# Finding the pressure at which TaCo6Mo (P4/mmm) reaches a target mean nearest-neighbour distance

We look for the pressure at which TaCo6Mo (P4/mmm) has a mean nearest-neighbour distance of 2.491 Å. A difference of 0.002 Å is allowed. The runs use PET-OMat-S in UPET. The available settings are 0, 2.5, 5, 7.5 and 10 GPa. Runs at any other setting are not possible.

Our first calculation is at 0 GPa. It yields 2.522 Å. The last run gives a value that is too high. The next setting follows from the fact that pressure usually brings the atoms closer together. It is 2.5 GPa, and it gives 2.514 Å. A straight line through the last two runs reaches the target at about 9.7 GPa. The nearest available setting is 10 GPa. It gives 2.490 Å. The result lies within the tolerance of the target value. We stop.